# Selecting from crystals that contain selenium by minimum direct gap

We have 9 crystals that contain selenium and want one with a minimum direct gap of 0.44 eV, allowing 0.04 eV. Calculations with HSE06 in the unnamed plane-wave code are made for one candidate at a time. We did not relax the structures with the same method: that step had already been done with r2SCAN. We start from the mean atomic mass of the candidates, known in advance and given in the following table.

| candidate | mean atomic mass (u) |
|---|---|
| CuAgHgSnSe4 (I-4) | 101 |
| LaTaSe4 (Cmc2_1) | 106 |
| ZnGaAuSe3 (Cm) | 95 |
| Cu2ZnSnSe4 (I-4) | 78 |
| Zn3Hg3Se2S4 (P3m1) | 90 |
| HfSnSe4 (Imma) | 102 |
| Cd3Se2S (C2/m) | 88 |
| MgCd4Te3Se2 (R3m) | 101 |
| AlAgSe2 (I-42d) | 73 |

Earlier results for crystals that contain selenium show that those with a higher mean atomic mass mostly have a smaller minimum direct gap. We use this to guide the choice.

We begin with HfSnSe4, for which the calculation gives 0.32 eV. The result is below the target. We therefore try CuAgHgSnSe4, with a lower mean atomic mass of 101 u, and obtain 0.25 eV. The result for CuAgHgSnSe4 moved away from the target, against the rule of thumb, so the mean atomic mass is not all that counts. We continue the search. Since we are below the target, we choose a crystal with a lower mean atomic mass. ZnGaAuSe3, at 95 u, gives 0.45 eV. The search is finished, since this crystal comes close enough to 0.44 eV. It took three runs.